### Pressure required for a given lattice parameter a of BaSrCoNiO5 (Pmmm)

Question: at which pressure does the lattice parameter a of BaSrCoNiO5 (Pmmm) reach 3.734 Å, within 0.004 Å? Calculations with PBE in Quantum ESPRESSO 7.5 are used to answer it. Runs are possible only at the following settings: 0, 2, 4, 6 and 8 GPa.

The search starts at 8 GPa, which gives 3.698 Å. So far the result is too low. It is known that pressure usually shortens the lattice parameters. The next setting is therefore 6 GPa, and it yields 3.715 Å. The last two runs define a straight line that meets the target at about 3.8 GPa. At 4 GPa, the nearest setting available, the result is 3.733 Å. The result matches 3.734 Å within the tolerance. The search ends here.